At which pressure does the mean nearest-neighbour distance of TaSi (P6_3/mmc) come to 2.474 Å, within 0.001 Å? Calculations with PBE, carried out in Quantum ESPRESSO 7.5, are used to answer this. Only the settings 0, 1.5, 3 and 4.5 GPa are available for the runs.

The initial calculation at 0 GPa yields 2.497 Å. The result so far is too high, and since pressure usually brings the atoms closer together, the setting 3 GPa is the appropriate next step. It gives 2.481 Å. Taking the last two runs and assuming a straight line, the target is expected near 4.3 GPa. The nearest possible setting is 4.5 GPa, and it gives 2.474 Å. The result agrees with the target of 2.474 Å within the tolerance, so the search is complete after three runs.